### Finding the biaxial strain in the (0001) plane at which KBe2BO3F2 (R32) has the desired minimum direct gap

For KBe2BO3F2 (R32), the biaxial strain in the (0001) plane is sought at which the minimum direct gap equals 5.570 eV to within 0.006 eV. The calculations use LDA in GPAW 26.7.0. Before these calculations, the structures were relaxed with PBE, which is not the method used here. Runs can be carried out at the following settings only: -2.25, -1.5, -0.75 and 0 %.

A first run is made at 0 %. It gives 5.694 eV. Since the first run was made at an extreme setting and returned a value that was too high, the search can continue in one direction only. The next run used −0.75 % and gave 5.665 eV. The last step did not go far enough. Continuing to −2.25 % gives 5.568 eV. The target is 5.570 eV, and this result falls within the tolerance. The search ends after three runs. An interpolation between the runs places the exact target of 5.570 eV at about −2.219 %.